### Selecting from crystals of space group C2/c that contain oxygen by volume per atom

Aim: among 10 crystals of space group C2/c that contain oxygen, find one with a volume per atom of 12.433 Å³, within 0.200 Å³. Candidates are calculated one by one with MACE-MPA-0 in MACE 0.3.16. The table gives the known mean atomic mass of each candidate.

| candidate | mean atomic mass (u) |
|---|---|
| LiTaO3 | 47 |
| AgBiO2 | 87 |
| HfSi2O6 | 37 |
| NaAlSi2O6 | 20 |
| Na2Al3AgO6 | 28 |
| Y2C2N4O | 30 |
| ZrSi2O6 | 27 |
| CaO2 | 24 |
| V2O5 | 26 |
| SrCuPbO3 | 68 |

Earlier results for crystals of space group C2/c that contain oxygen show that a higher mean atomic mass mostly goes with a larger volume per atom. This guides the choice of the next candidate.

1. Starting with HfSi2O6, the volume per atom comes out as 12.957 Å³.
2. A lower mean atomic mass should lower the result. Candidate Y2C2N4O (30 u) gives 12.606 Å³.

This crystal meets the target within tolerance, found after two runs. End of search.